Matching a target bulk modulus within a set of crystals that contain carbon

Out of 12 crystals that contain carbon, which one has a bulk modulus of 81.78 GPa, to within 8.00 GPa? I calculated the candidates one by one with PET-MAD-S 1.6 in UPET.

The formation energy values below come from earlier calculations, one for each candidate.

<table>
<tr><th>candidate</th><th>formation energy (eV/atom)</th></tr>
<tr><td>Si2Ge9C5 (Pm)</td><td>0.642</td></tr>
<tr><td>HfTa3C2 (C2/m)</td><td>-0.726</td></tr>
<tr><td>Hf3MoC4 (R-3m)</td><td>-0.841</td></tr>
<tr><td>ZrHfCN (P4/mmm)</td><td>-1.568</td></tr>
<tr><td>Ta3WC4 (C2/c)</td><td>-0.501</td></tr>
<tr><td>Ge2Sn3PbC2 (R3m)</td><td>0.736</td></tr>
<tr><td>HfNb4C2N3 (R3m)</td><td>-1.129</td></tr>
<tr><td>Si3Ge2C (Cmc2_1)</td><td>0.102</td></tr>
<tr><td>Hf2NbMo2C5 (I4/mmm)</td><td>-0.543</td></tr>
<tr><td>Ti4InSbC2 (P-6m2)</td><td>-0.829</td></tr>
<tr><td>WSiC2 (R3m)</td><td>0.213</td></tr>
<tr><td>Ti3VC2N2 (Cm)</td><td>-1.405</td></tr>
</table>

In crystals that contain carbon, the formation energy and bulk modulus have tended to move in opposite directions in earlier results: a higher formation energy mostly means a lower bulk modulus. That guides the search.

The first candidate is HfNb4C2N3, with a bulk modulus of 268.07 GPa. This is too high. Going to a higher formation energy leads to Ge2Sn3PbC2, at 0.736 eV/atom, which gives 45.13 GPa. Drawing a straight line through the last two points, the target corresponds to a formation energy near 0.429 eV/atom. The nearest remaining crystal is Si2Ge9C5 (0.642 eV/atom), which gives 80.01 GPa. With this result the crystal counts as a match for 81.78 GPa, and no further candidates need to be checked.